Task: which of 10 crystals of space group P2/m has a formation energy of −0.54 eV/atom, within 0.07 eV/atom? We calculate the formation energy with PBE+U in VASP, one candidate at a time.

Earlier calculations give the volume per atom of each candidate. The table lists them.

| candidate | volume per atom (Å³) |
|---|---|
| CoPtIr2O6 | 11.51 |
| Na5Mn7O16 | 11.70 |
| GdPdSi3 | 18.27 |
| Na5Ni9O16 | 10.37 |
| EuGa2P2 | 22.48 |
| GdNiGe3 | 18.55 |
| Ba4MgCr5O15 | 12.21 |
| Na4Cr3CoO8 | 10.45 |
| Gd5In2Bi6 | 30.76 |
| RbCr2F7 | 16.94 |

Earlier results for crystals of space group P2/m show a pattern. Those with a larger volume per atom mostly have a higher formation energy. This guides our choice. Candidate 1 is RbCr2F7. We get a formation energy of −3.06 eV/atom. The value is below the target. So the next crystal should have a larger volume per atom. Gd5In2Bi6 has 30.76 Å³, and it gives −0.56 eV/atom. So this crystal is the one we wanted. We stop.